The task is to find, among 11 crystals of three elements, a crystal whose formation energy is −2.08 eV/atom to within 0.10 eV/atom. Each candidate is calculated in turn with SevenNet-l3i5, using SevenNet 0.13.0. From earlier calculations we know the mean nearest-neighbour distance of each candidate, and these values are collected in the table that follows.

```
candidate	structure	mean nearest-neighbour distance (Å)
Sn2SeO3	R-3m	2.2159
ScSbO4	I-4	1.8996
TiTaB2	R-3m	2.2756
Al4As3P	Cm	2.4308
LaTaO4	Cmc2_1	2.0400
FeBiBr	Pmn2_1	2.5319
Pd2Pt4Ge3	Amm2	2.5313
Sn4TeS7	R3m	2.6338
GeC3O8	C2	1.4144
CaSO4	F-43m	1.6024
Sr4Nb2O9	P-3m1	2.1498
```

For crystals of three elements, earlier results suggest that a larger mean nearest-neighbour distance mostly goes with a higher formation energy. This trend helps us decide which candidate to try next. We start with Pd2Pt4Ge3, whose formation energy comes out as −0.46 eV/atom. Because the value is above the target, we look for a smaller mean nearest-neighbour distance and take ScSbO4 (1.8996 Å). Its result is −2.07 eV/atom. The search among the crystals is complete, since this one meets the target of −2.08 eV/atom.